We want the mean nearest-neighbour distance of Mo (bcc) to be 2.76 Å, within 0.01 Å. The question is which share of Mo replaced by In gives this. Calculations with PBE in the unnamed plane-wave code answer it. The allowed settings are 0, 12.5, 50, 87.5 and 100 %. We cannot run a calculation at any other setting.

We start at 0 %. The result is 2.74 Å. Step 2. The value from the first run is too low. That run used an end setting, so all remaining settings lie on one side of it. We take 50 % next. The result is 2.87 Å.

Draw a straight line through the last two results. It meets the target near 8 %. We run at 12.5 %, the closest setting. The result is 2.77 Å. This value is close enough to the target of 2.76 Å. The search stops here.